At which biaxial strain in the (010) plane does the minimum direct gap of Zn2As2O7 (C2/m) reach 2.166 eV, within 0.005 eV? Calculations with PBE in VASP 6.6.1 answer this. We can compute the crystal only at -2.4, -1.2, 0, +1.2 and +2.4 %.

Starting at 0 %, we get 2.132 eV. That is too low, and one run does not show which way to go, so we try -2.4 %. It gives 2.182 eV. A straight line through the last two runs reaches the target at about -1.6 %. The nearest available setting is -1.2 %, and it gives 2.169 eV. That meets the target of 2.166 eV within the tolerance, so no further runs are needed.